The aim was to find the share of Pd replaced by Cu at which Pd (fcc) attained a Grüneisen parameter of 2.209 within 0.003. Calculations were performed with PBEsol in VASP. Only the settings 0, 25, 50, 75 and 100 % were available for the calculations.

A first calculation was performed at 50 % and yielded 2.188.

The value so far was too low, so a second calculation was performed at 100 % to determine the direction. This gave 2.037.

The last step went in the wrong direction, so the next run was made on the other side, at 25 %. It gave 2.201.

The previous step moved toward the target without reaching it. A run further along, at 0 %, yielded 2.208.

With this value within the tolerance, the search ended.

The runs were performed in the sequence given in the following table.

| share replaced (%) | Grüneisen parameter at 300 K |
|---|---|
| 50 | 2.188 |
| 100 | 2.037 |
| 25 | 2.201 |
| 0 | 2.208 |